The question is which of 8 crystals of space group I4mm that contain selenium has a minimum direct gap of 0.50 eV, within 0.03 eV. The minimum direct gap is calculated one candidate at a time with r2SCAN in VASP 6.6.1.

The table below gives the formation energy of each candidate, taken from earlier calculations.

| candidate | formation energy (eV/atom) |
|---|---|
| Mg4PbSe2S3 | -1.333 |
| SnPb2Se2S | -0.582 |
| MgPb2Te2Se | -0.697 |
| Ba4BiPSe | -1.253 |
| SnPb4Se2S3 | -0.618 |
| Ge4PbTe2Se3 | -0.171 |
| Pb5Te2SeS2 | -0.557 |
| Ge4SnTe2Se3 | -0.126 |

Among crystals of space group I4mm that contain selenium, a higher formation energy mostly goes with a smaller minimum direct gap. The search uses this rule to choose the next candidate.

The search begins with Ba4BiPSe, which gives a minimum direct gap of 0.71 eV. The target is lower than this result. A candidate with a higher formation energy is therefore chosen. MgPb2Te2Se, at -0.697 eV/atom, gives 1.14 eV. Contrary to expectation, MgPb2Te2Se moved the result away from the target. The formation energy is only a rough guide. To bring the value down, Ge4SnTe2Se3 is calculated next, with a higher formation energy of -0.126 eV/atom. It yields 0.51 eV. This is the crystal that was looked for. No further candidates need to be checked.